## Selecting from crystals of space group Cm by band gap

Among 12 crystals of space group Cm, the search is for one with a band gap of 2.03 eV within 0.20 eV, using TASK calculations in GPAW, one candidate at a time. All calculations start from structures previously relaxed with PBEsol. Each candidate's mean atomic mass, known beforehand, appears in the table below.

\begin{tabular}{lr}
\hline
candidate & mean atomic mass (u) \\
\hline
ZnCd3Te4 & 114.13 \\
Li2HgSiTe3S & 82.18 \\
Au2HgSiTe3S & 129.68 \\
MgZnCd2Te4 & 103.11 \\
Ga4SbAsP2 & 67.19 \\
AlGa3O6 & 33.21 \\
Mg2ZnHgSe4 & 78.81 \\
Ga3As2P & 65.00 \\
Zn4CdTe5 & 101.19 \\
Zn4TeS3 & 60.66 \\
ScAlGaInO6 & 35.25 \\
Ge2Bi2Te3Se2 & 122.66 \\
\hline
\end{tabular}

Among crystals of space group Cm, a higher mean atomic mass has mostly gone with a smaller band gap in earlier results. The choice of candidates follows this trend.

The search opens with ScAlGaInO6, which gives 4.77 eV.

This is too high, so a crystal with a higher mean atomic mass is next: Zn4CdTe5, with 101.19 u. It gives 2.31 eV.

Linear estimation from the last two results suggests a mean atomic mass of about 108.70 u. With 114.13 u, ZnCd3Te4 is the nearest candidate left. It yields 2.09 eV.

Thus the crystal being looked for is found after three runs.